### Finding the pressure that gives Mn2AlB2 (Cmmm) a chosen mean nearest-neighbour distance

The task is to find the pressure at which Mn2AlB2 (Cmmm) has a mean nearest-neighbour distance of 1.992 Å, to within 0.001 Å. The calculations use PBEsol in VASP. Only the following settings are available for runs: 0, 2.5, 5 and 7.5 GPa.

We begin at 5 GPa and obtain 1.980 Å.

Because pressure usually brings the atoms closer together, a result that is too low points toward 0 GPa. Running at 0 GPa, we obtain 1.992 Å. Since this is within the tolerance, the search is finished after two runs.